Using PBEsol in GPAW 26.7.0, the share of Te replaced by Se was adjusted from run to run to bring the mean nearest-neighbour distance of MoTe2 (single layer) to 2.5922 Å, within 0.0090 Å. The available settings are limited to 0, 25, 50, 75 and 100 %.

The first run, at 25 %, gives 2.6252 Å. The value is above the target. With only one point the direction is unclear, so 75 % is tried next, giving 2.5531 Å.

From a linear estimate the target should lie at roughly 48 %. The run is made at 50 %, the closest available setting, and returns 2.5897 Å. This meets the target within the tolerance, and the search finished after three runs.